## Adjusting pressure to reach a chosen volume per atom in ZrHfCl6 (P312)

The aim of this search is to find the pressure at which the volume per atom of ZrHfCl6 (P312) reaches 20.81 Å³, within 0.10 Å³. Each setting is checked by a calculation with PBE+D3(BJ) in VASP. No runs can be made between the listed settings, which are 0, 1.5, 3, 4.5 and 6 GPa.

The first run, at 4.5 GPa, gives 21.05 Å³.
It is known that pressure lowers the volume per atom. With the value so far too high, the workflow continues on the side this indicates and calculates 6 GPa, which yields 20.52 Å³.
Because the results for the neighbouring settings 4.5 GPa and 6 GPa bracket the target of 20.81 Å³ without either lying within the tolerance, no setting is selected. The nearer one is 4.5 GPa, which gives 21.05 Å³. A straight line through both results meets the target at approximately 5.2 GPa.